## PtIr7 (Fmm2): strain along [001] under uniaxial stress required for a target transverse strain

We seek the strain along [001] under uniaxial stress at which the transverse strain of PtIr7 (Fmm2) reaches 0.84 % within 0.09 %, using calculations with r2SCAN in VASP. Calculations are available only at -3, -1.5, +1.5 and +3 %.

At +3 %, the first run yields -0.82 %. The value so far is too low. Since a crystal that is stretched in one direction usually shrinks across it, the next setting is -1.5 %, which gives 0.43 %. A straight line through the last two runs reaches the target at about -3.0 %. The nearest available setting, -3 %, gives 0.89 %. This is within tolerance of the target, and the search ends.